## Selecting a crystal by its formation energy from among crystals that contain germanium

The task is to find, among 10 crystals that contain germanium, a crystal with a formation energy of -2.65 eV/atom, within 0.08 eV/atom. Candidates are calculated one after another with SevenNet-l3i5 in SevenNet.

The table below lists the volume per atom of every candidate, taken from earlier calculations.

```
candidate   structure  volume per atom (Å³)
Al4GeO8          C2/m                10.209
Mn3Ge        P6_3/mmc                12.094
MgZnGe4O10       Amm2                11.128
TiZn2GeO6          R3                10.261
NiIrGe         P4/nmm                13.480
Mn2SiGe          P2_1                12.445
MgGeO3           Pnma                 9.550
Ni7PdSiGe7         Pm                13.803
Mn2HgIr4Ge       R-3m                14.797
Ni3PtGe4           Pm                14.457
```

Since earlier results for crystals that contain germanium show that a larger volume per atom mostly comes with a higher formation energy, the candidates are chosen with this in mind.

The calculation for Mn3Ge, the first candidate, yields -0.10 eV/atom.

Too high. We move to a smaller volume per atom and take Al4GeO8, whose volume per atom is 10.209 Å³. The result is -2.70 eV/atom.

With this value the target of -2.65 eV/atom is met within the tolerance, and this crystal is taken as the one sought.